At which share of Te replaced by Se would the formation energy of Cd5HgTe3S3 (Pm) come to −0.44 eV/atom, within 0.01 eV/atom? We answered this with PBE runs in Quantum ESPRESSO. Runs were possible only at 0, 33.3, 66.7 and 100 %.

At 66.7 %, the first result was −0.51 eV/atom. The value was below the target, and the direction was not yet known, so we tried 100 % next. This gave −0.54 eV/atom. The previous step led away from the target, so 0 % came next. It gave −0.44 eV/atom. That result lay close enough to the target of −0.44 eV/atom, so no further runs were made.